**Adjustment of biaxial strain in the (0001) plane to meet a mean nearest-neighbour distance specification for Nb2CN (P-3m1)**

To find the biaxial strain in the (0001) plane that brings the mean nearest-neighbour distance of Nb2CN (P-3m1) to 2.222 Å (within 0.001 Å), a series of PET-OMat-S calculations was run in UPET 0.3.1. Only the following settings can be checked: -1, 0, +1 and +2 %.

Run 1 was made at 0 % and gave 2.229 Å. At this stage the value is too high. Given that stretching a crystal usually moves its atoms apart, -1 % is the setting to try. It returns 2.222 Å. That is within tolerance of the target, so the search stops here.